The biaxial strain in the plane normal to [111] required for a set pressure in AlRu (CsCl type)

We seek the biaxial strain in the plane normal to [111] at which AlRu (CsCl type) has a pressure of -6.2 GPa, to within 0.2 GPa. The pressure is calculated with r2SCAN using the unnamed code. Consider only +0.83, +1.25, +2.08 and +2.5 %, since runs at any other setting are not possible here.

The first run, at +2.08 %, gives -5.8 GPa.
The current result is too high. It is known that stretching a crystal lowers the pressure in it. The search therefore moves to +2.5 %, which gives -6.9 GPa.
The target -6.2 GPa is bracketed by the adjacent settings +2.08 % and +2.5 %, but no setting gives a result within the tolerance. Of the two, +2.08 % is closer, at -5.8 GPa. A linear estimate places the target at about +2.23 %.